Task: find the biaxial strain in the (100) plane at which Si2GeO6 (C222) has an in-plane stress of -1.958 GPa (tolerance 0.400 GPa). Method: rigid-ion Morse, in LAMMPS. Runs can be made only at -2, -1, +1 and +2 %.

Run 1 (+2 %): 3.865 GPa. It is known that more stretching needs more tensile stress. With the value too high, the search moves to +1 %, which gives 1.927 GPa. The last two runs, joined by a straight line, put the target near -1.0 %. Run at -1 %, the closest available: -1.901 GPa. This is close enough to the target, and the search ends here after three runs.

All runs described above are listed below in the order in which they were made.

| strain (%) | in-plane stress (GPa) |
|---|---|
| 2 | 3.865 |
| 1 | 1.927 |
| -1 | -1.901 |